This entry determines the pressure at which Cs2SnCl6 (Fm-3m) attains a minimum direct gap of 4.60 eV, within a tolerance of 0.04 eV. The calculations use GLLB-SC and were run in GPAW. All structures used here were first relaxed with PBEsol. The available settings are restricted to 0, 1.5, 3, 4.5 and 6 GPa, and no intermediate values can be computed.

The initial run is made at 0 GPa. It gives 5.00 eV.

The next run uses 1.5 GPa and gives 4.71 eV. It was chosen because the first run, at a setting at one end of the range, had given a value that was too high, which left only settings on one side.

The direction was right, the distance too small. A run at 3 GPa, beyond the last setting, gives 4.52 eV.

Between the adjacent settings 1.5 GPa and 3 GPa the result passes the target of 4.60 eV, yet neither falls within the tolerance. Interpolating linearly gives about 2.4 GPa as the point where the target would be reached. Of the two, 3 GPa comes closest, at 4.52 eV.